The density of Si5GeN8 (Pm) depends on the biaxial strain in the (010) plane. Target: 3.548 g/cm³, tolerance 0.004 g/cm³. Each run is a PET-OMat-S calculation in UPET 0.3.1. The run grid is fixed at -0.5, 0, +0.5 and +1 %. Points between these settings cannot be run.

The first run is at 0 %. It gives 3.523 g/cm³. Current result: too low. From physics, stretching a crystal usually lowers its density. So the search moves to −0.5 %. Result: 3.550 g/cm³.

The result is close enough to 3.548 g/cm³. The search ends here, after two runs. Interpolated estimate for exactly 3.548 g/cm³: about −0.463 %.